Which biaxial strain in the (001) plane brings Cs2BrCl (P4/mmm) to the wanted volume per atom?

At which biaxial strain in the (001) plane does the volume per atom of Cs2BrCl (P4/mmm) come to 38.995 Å³, within 0.200 Å³? We run r2SCAN calculations in VASP to find out. At present the workflow accepts just the settings -3, -1.5, 0, +1.5 and +3 %.

The first result is 39.866 Å³, at +3 %. The last run leaves the value too high. It is known that stretching a crystal usually gives it more volume. Accordingly, the next run takes +1.5 %, giving 38.946 Å³.

This lies within the tolerance, and the search closes after two runs. We interpolate between the runs and find that 38.995 Å³ exactly corresponds to about +1.58 %.